In search of the right strain along [010] under uniaxial stress: the volume per atom of W3MoSi6Ge2 (Pm)

Calculations with PBEsol, performed in GPAW 26.7.0, are used to locate the strain along [010] under uniaxial stress at which W3MoSi6Ge2 (Pm) has a volume per atom of 13.96 Å³, within 0.02 Å³. Calculations are available only at the following settings: 0, +1, +2 and +3 %.

The search begins at 0 %, where the result is 13.77 Å³.

It is well established that stretching a crystal usually gives it more volume. As the current result was too low, the setting +2 % was the sensible next choice, and it returned 13.97 Å³.

The value is acceptably close to 13.96 Å³, and no further runs are required.

For exactly 13.96 Å³, interpolation between the runs gives a setting of about +1.90 %.